# A target density among crystals that contain antimony

Search among 15 crystals that contain antimony for one with a density of 6.995 g/cm³, with a tolerance of 0.300 g/cm³. The density of each candidate is calculated in turn, with RPBE in VASP 6.6.1. Already available for every candidate is the mean atomic mass, listed here.

| candidate | mean atomic mass (u) |
|---|---|
| GaSb (zinc blende) | 95.74 |
| GaSb3 (Fm-3m) | 108.75 |
| GaSb (I-4m2) | 95.74 |
| Ta3Sb (Pm-3n) | 166.15 |
| Mg3Sb (Fm-3m) | 48.67 |
| InSb (I-4m2) | 118.29 |
| PdSb (NiAs type) | 114.09 |
| Mg3Sb2 (P-3m1) | 63.29 |
| PtSb (rock salt) | 158.42 |
| LiSb2 (Fddd) | 83.49 |
| RuSb2 (Pnnm) | 114.86 |
| GaSb (wurtzite) | 95.74 |
| Cu3SbS4 (I-42m) | 55.08 |
| YSb (CsCl type) | 105.33 |
| YSb (rock salt) | 105.33 |

Among crystals that contain antimony, a higher mean atomic mass has mostly gone with a higher density in earlier results, so the choice is made with that in mind.

1. GaSb (wurtzite) is calculated first and gives 5.124 g/cm³.
2. The result lies below the target, so the search moves to a higher mean atomic mass. RuSb2, at 114.86 u, gives 8.596 g/cm³.
3. Above target, so the next pick is YSb (CsCl type), whose mean atomic mass, 105.33 u, is lower. Result: 6.170 g/cm³.
4. A linear estimate from the last two results places the target near a mean atomic mass of 108.57 u. The closest remaining candidate is GaSb3 (108.75 u), which gives 6.856 g/cm³.

Close enough to 6.995 g/cm³. This crystal is the one, found after four runs.